# Tuning the in-plane stress of VPtSe3S (P3m1) through the biaxial strain in the (0001) plane

To find the biaxial strain in the (0001) plane that brings the in-plane stress of VPtSe3S (P3m1) to -2.11 GPa within 0.20 GPa, a series of PBE+D3(BJ) calculations was run in GPAW. Calculations are, however, available only at -1.6, -0.8, +0.8 and +1.6 %, so the answer must be drawn from these settings alone.

Starting at -0.8 %, one obtains -1.16 GPa. -1.6 % is the setting taken next. The reasoning is straightforward: the value is at present too high, and more stretching needs more tensile stress. At -1.6 % the calculation gives -2.25 GPa. With the target met to within the tolerance, nothing further is required.